Runs with r2SCAN in VASP are used to locate the biaxial strain in the (0001) plane at which the minimum optical phonon frequency of Rh3Si2 (P-3m1) equals 170.5 cm⁻¹, within 1.0 cm⁻¹. Settings that can be run are limited to -2, -1, 0, +1 and +2 %.

Initial setting 0 %. Result: 176.1 cm⁻¹.

With the value too high and only one run so far, the next run is at +1 %. It gives 170.5 cm⁻¹. That meets the target 170.5 cm⁻¹ within tolerance. Search stopped after two runs.